## Adjusting the biaxial strain in the (001) plane to obtain a target volume per atom for CsF (rock salt)

The aim was to find the biaxial strain in the (001) plane at which the volume per atom of CsF (rock salt) reached 28.4 Å³ within 0.1 Å³. This was determined from rev-vdW-DF2 calculations in CP2K 2026.2. The grid of settings comprised 0, +1.5, +3 and +4.5 % only.

The search began at 0 %, where the value was 27.7 Å³.

The result was too low. It is known that stretching a crystal usually gives it more volume. The search therefore moved to +3 %, and this run gave 29.0 Å³.

From the last two points, a linear estimate put the target at roughly +1.6 %. The closest setting, +1.5 %, was used next and gave 28.4 Å³.

The result met the target of 28.4 Å³ within the tolerance, so no further runs were made.